**Finding the share of Al replaced by Ga at which AlN (wurtzite) reaches a target maximum zone-centre vibration frequency**

I looked for the share of Al replaced by Ga that brings the maximum zone-centre vibration frequency of AlN (wurtzite) to 679.91 cm⁻¹, within 3.00 cm⁻¹, using PBEsol in the unnamed plane-wave code and trying one setting after another. Runs are possible only at 0, 25, 50, 87.5 and 100 %, so that is the set of settings to choose from.

The first setting was 87.5 %, with a result of 700.99 cm⁻¹. This was above the target, but with only one run I could not tell which direction to take, so I tried 25 % next and got 727.18 cm⁻¹. This was in the wrong direction, so I switched to 100 %, on the other side, and got 679.48 cm⁻¹. Since this lies within the tolerance, the search was complete after three runs. Exactly 679.91 cm⁻¹ would lie at about 99.8 %, going by an interpolation between the runs.

The runs I mentioned are gathered in the following table, in the same order as I ran them.

| share replaced (%) | max. vibration at Γ (cm⁻¹) |
|---|---|
| 87.5 | 700.99 |
| 25 | 727.18 |
| 100 | 679.48 |